Searching over pressure for a target mean nearest-neighbour distance in Zr2Ni (I4/mcm)

The task is to find the pressure at which Zr2Ni (I4/mcm) has a mean nearest-neighbour distance of 2.6724 Å. A result within 0.0020 Å counts. We use PBE in VASP. The answer must come from the settings we can actually run. Those are 0, 1.5, 3 and 6 GPa, and only those.

First try: 0 GPa. This gives 2.7151 Å.

We are too high at the moment. Recall that pressure usually brings the atoms closer together. This points us to 3 GPa, which gives 2.6926 Å.

A linear estimate gives about 5.7 GPa. We pick 6 GPa, the closest available setting. The run gives 2.6724 Å.

That meets the tolerance. No further runs are needed.